At what pressure does the volume per atom of RuGe (P2_13) reach 14.180 Å³, within 0.030 Å³? This is determined by calculations with r2SCAN in VASP. The available settings are limited to 0, 2, 4 and 8 GPa, and no runs can be made at other values.

The first run, at 0 GPa, gives 14.320 Å³.
The value obtained is too high. Physically, pressure lowers the volume per atom. The search accordingly proceeds to 4 GPa, with a result of 14.033 Å³.
Drawing a straight line through the last two results places the target at about 2.0 GPa. The run is made at 2 GPa, the nearest setting, and gives 14.171 Å³.
The result lies within the tolerance of the target value, so the search is complete after three runs.

All runs described above are listed below in the order in which they were made.

| pressure (GPa) | volume per atom (Å³) |
|---|---|
| 0 | 14.320 |
| 4 | 14.033 |
| 2 | 14.171 |